The strain along [001] under uniaxial stress at which the Drude plasma energy of ScPt3 (Cu3Au type) equals 4.77 eV within 0.02 eV is sought. Calculations are carried out with PBEsol in VASP 6.6.1. Calculations can be performed only at 0, +1.5, +3 and +4.5 %.

The search is started at 0 %, where 4.89 eV is found.

Because the first run was placed at the end of the available range and its value was too high, the search is restricted to the settings on one side. The next run uses +3 %, and 4.80 eV is obtained.

A linear estimate places the target at about +4.0 %. Since +4.5 % is the nearest setting available, the next run is made there, with a result of 4.72 eV.

No setting meets the tolerance. The target of 4.77 eV lies between the results for the neighbouring settings +3 % and +4.5 %, but neither result is close enough. The closest is +3 %, with 4.80 eV. A straight line between the two results reaches the target at about +3.6 %.

A complete record of the runs is given in the following table, ordered as they were performed.

```
strain (%)  Drude plasma energy (eV)
0                               4.89
3                               4.80
4.5                             4.72
```